**Finding the biaxial strain in its plane that gives ZrSeS (single layer) a chosen band gap**

We want to find the biaxial strain in its plane at which ZrSeS (single layer) has a band gap of 0.647 eV, give or take 0.030 eV. To get there we run PBEsol+SOC calculations in FLEUR. The crystal structures were relaxed beforehand with r2SCAN, and these calculations start from those structures. The settings we can run are -1.5, 0, +1.5 and +3 %, and those are the only ones available to us.

We begin at +1.5 %, which gives 0.810 eV. The result is too high, and we need a second point to know which way to move. At +3 % we get 0.964 eV. From the last two runs, a linear estimate says about −0.1 %. We go to 0 %, as close as we can get, and the result is 0.640 eV. This is close enough to 0.647 eV, and we can stop after three runs.